## Finding a crystal with a specified Debye temperature among crystals of four elements

Among 10 crystals of four elements, we seek one with a Debye temperature of 489 K within 10 K. The calculations use MACE-MPA-0 as implemented in MACE, one candidate at a time.

The table gives the mean nearest-neighbour distance of the candidates, taken from earlier calculations.

| candidate | mean nearest-neighbour distance (Å) |
|---|---|
| InNi2AuSb (P3m1) | 2.6154 |
| BeAg2SnSe4 (I-4) | 2.3974 |
| CdAu2GeTe4 (Amm2) | 2.7462 |
| TiNbSiC (R3m) | 2.2827 |
| In4SbAsN2 (Pmm2) | 2.3615 |
| Ti3Ta2CuRu4 (P4mm) | 2.6711 |
| ZrTa3Nb2N3 (Cm) | 2.1715 |
| Zr2FeCuO6 (R3) | 2.0704 |
| NaSrTa2O6 (Cmmm) | 2.1580 |
| Hf2TiNbO8 (Cmmm) | 2.0444 |

The choice of candidates follows a trend in earlier results for crystals of four elements. There, a larger mean nearest-neighbour distance mostly comes with a lower Debye temperature. The search begins with In4SbAsN2. Its Debye temperature is 194 K. Since the value is below the target, we try Hf2TiNbO8, with a smaller mean nearest-neighbour distance of 2.0444 Å. This gives 495 K. With this result inside the tolerance, the search identifies this crystal and stops.